This search concerns ZnH6C2 (P2_1/c). We want its minimum direct gap to come to 6.220 eV, within 0.030 eV, by choosing the pressure. Each setting is calculated with mTASK in VASP 6.6.1. The structures used here come from an earlier relaxation with HSE06+D3. Settings in between cannot be run. The allowed settings are 0, 1, 2 and 3 GPa.

The first run is at 2 GPa. It gives 6.350 eV. This value is too high. One run does not show which way to go. So we make a second run at 1 GPa. It gives 6.621 eV.

The last step went the wrong way. So the next run is at 3 GPa, on the other side. It gives 6.239 eV. This value is close enough to the target. No further runs are needed.